Finding a crystal with a set maximum zone-centre phonon frequency without LO shift among crystals of space group P4/mmm that contain bismuth

The task was to find, among 11 crystals of space group P4/mmm that contain bismuth, one whose maximum zone-centre phonon frequency without LO shift was 309.85 cm⁻¹ within 20.00 cm⁻¹. Candidates were calculated one at a time with PBE in VASP 6.6.1.

The table below lists the volume per atom of each candidate from earlier calculations.

```
candidate  volume per atom (Å³)
KTi2BiO6                  12.16
LiZr2BiO6                 14.07
Na2TaBiO6                 13.61
NaBiSe2                   26.50
NaBiTe2                   32.40
Li2MgBi                   21.16
LuBi2ClO4                 16.99
NaBiS2                    23.31
LuAl2BiO6                 10.43
Ba2ScBiO6                 15.48
LaAl2BiO6                 10.99
```

Earlier results for crystals of space group P4/mmm that contain bismuth showed that those with a larger volume per atom mostly had a lower maximum zone-centre phonon frequency without LO shift, and this guided the choice.

The first candidate was Ba2ScBiO6, with a maximum zone-centre phonon frequency without LO shift of 576.14 cm⁻¹.

Too high: the next choice was Li2MgBi, whose volume per atom was larger at 21.16 Å³. The result was 296.42 cm⁻¹.

This was the crystal the search had been looking for, found after two runs.